At which strain along [11-20] under uniaxial stress does the volume per atom of ZnSnO3 (R3c) reach 11.62 Å³, within 0.01 Å³? We answer this with MACE-MPA-0 calculations in MACE. The calculations can be set up for the following settings and no others: -2, -1, 0, +1 and +2 %.

We start at 0 % and obtain 11.71 Å³.

It is known that stretching a crystal usually gives it more volume. The value so far is too high, so the next run uses −1 %, with a result of 11.67 Å³.

From the last two runs, a linear estimate gives roughly −2.2 %. The nearest setting is −2 %, with a result of 11.63 Å³.

The value is close enough to the target, so the search ends after three runs.